The question in this part is which of 12 films that contain silicon has an electron affinity of 3.8 eV, within 0.1 eV, where the electron affinity is calculated for one candidate at a time with PBEsol in GPAW. For each of the candidates, the band gap had already been calculated previously, and the values are listed below.

| candidate | crystal structure | film | band gap (eV) |
|---|---|---|---|
| Mg3BeSi2(111) | – | 15 Å, Be at the surface | 0.222 |
| In2SiSnO7(010) | Cm | 4.4 Å | 1.776 |
| SiGe2(100) | C2/m | 5.9 Å, H-capped | 1.419 |
| SiGe2C(11-20) | P3m1 | 7.0 Å | 0.239 |
| GeSiC2(100) | P-4m2 | 11.0 Å, H-capped | 1.768 |
| Si2Ge(010) | Imma | 17.5 Å, H-capped | 0.632 |
| Si3Br(0001) | – | 10 Å, H-capped, Br at the surface | 0.557 |
| SiSnC2(11-20) | R3m | 5.0 Å | 0.177 |
| Mg4SiGe(11-20) | R-3m | 4.5 Å | 0.399 |
| Ca2Si2As3Br3(010) | Cm | 6.2 Å | 1.369 |
| NbSiC2(10-10) | P6_3mc | 5.5 Å | 0.154 |
| SiO2(100) | rutile | 18.9 Å | 4.552 |

For films that contain silicon, earlier results indicate that a larger band gap usually goes together with a smaller electron affinity. This helped in deciding which candidate to try. Starting with Mg3BeSi2(111), the electron affinity comes out as 4.6 eV. This is too high, so the next candidate should have a larger band gap: GeSiC2(100), with a band gap of 1.768 eV, which gives 2.9 eV. According to a straight line through the last two results, a band gap of about 0.950 eV should meet the target. The closest of the remaining crystals is Si2Ge(010), with 0.632 eV, which gives 3.8 eV. This meets the target: Si2Ge(010) gives 3.8 eV, after three runs in total.